The aim was to find the biaxial strain in the (100) plane at which the in-plane stress of Sr3CdFe2O6 (C2/m) reached 2.592 GPa, within 0.300 GPa. This was determined by calculations with PBE in VASP. Runs were possible only at the following settings: -1.6, -0.8, +0.8 and +1.6 %.

At -0.8 %, the initial calculation yielded -1.702 GPa. The current value was too low, and because more stretching needs more tensile stress, the search turned to the side this implied. At +0.8 % the result was 1.610 GPa. A linear estimate put the target at approximately +1.27 %. The closest setting that could be used was +1.6 %, where the result was 3.127 GPa. The search therefore found no suitable setting. Of the two neighbouring settings +0.8 % and +1.6 %, whose results lay on either side of the target of 2.592 GPa, +1.6 % was closer, with 3.127 GPa. Linear interpolation gave an estimate of about +1.32 %.